## Density of RuO2 (rutile) as a function of biaxial strain in the (001) plane

The question addressed is at which biaxial strain in the (001) plane the density of RuO2 (rutile) comes to 7.38 g/cm³, within 0.02 g/cm³. It is answered with PET-OMAD-S calculations in UPET. No settings other than -3.6, -2.4, -1.2 and 0 % can be used for runs.

At 0 %, a value of 7.16 g/cm³ is obtained in the first run. The value obtained so far is too low. Since stretching a crystal usually lowers its density, -1.2 % was run next, and 7.27 g/cm³ was obtained. By linear estimate, the target should be reached at about -2.4 %. The next run is therefore made at -2.4 %, which gives 7.39 g/cm³. The target of 7.38 g/cm³ is thereby met within the tolerance. No further runs are needed.

A complete list of the runs, in the order in which they were carried out, is given below.

| strain (%) | density (g/cm³) |
|---|---|
| 0 | 7.16 |
| -1.2 | 7.27 |
| -2.4 | 7.39 |